### Tuning Li2Sn2C3 (R3m) to a target lattice parameter a by way of the pressure

Target: a lattice parameter a of 3.45 Å for Li2Sn2C3 (R3m), within 0.01 Å, to be reached by adjusting the pressure. Runs use PBEsol in VASP. Runs are possible only at 0, 2, 4 and 6 GPa.

Starting at 0 GPa: 3.49 Å. Next run: 4 GPa, chosen because the value is too high and pressure usually shortens the lattice parameters. It gives 3.45 Å. Close enough to 3.45 Å, and the search stops here.